Here the share of Te replaced by Se is varied until the density of ZnBeTe2 (R3m) lies within 0.030 g/cm³ of 5.207 g/cm³. Every run uses HSE06 and the unnamed program. The settings at which a run can be made are 0, 33.3, 50, 83.3 and 100 %, and none besides.

A first calculation at 0 % yields 5.341 g/cm³. The opening run, at an extreme setting, gave too high a value. That leaves settings on a single side. Next is 33.3 %, with a result of 5.215 g/cm³. That result is close enough to the target of 5.207 g/cm³, and the search ends after two runs.